Adjustment of pressure to meet a minimum direct gap specification for K3Sb (Fm-3m)

This memo reports a search for the pressure at which K3Sb (Fm-3m) has a minimum direct gap of 1.771 eV, to within 0.040 eV. All runs use LDA in Elk 10.4.9. Only the following settings can be checked: 0, 1, 2, 3 and 4 GPa.

Starting at 3 GPa yields 1.607 eV.

That is too low, and one run does not show which way to go. A second run at 4 GPa gives 1.786 eV.

Since this is within tolerance, the search ends after two runs.

An exact value of 1.771 eV would correspond to roughly 3.92 GPa, interpolated between runs.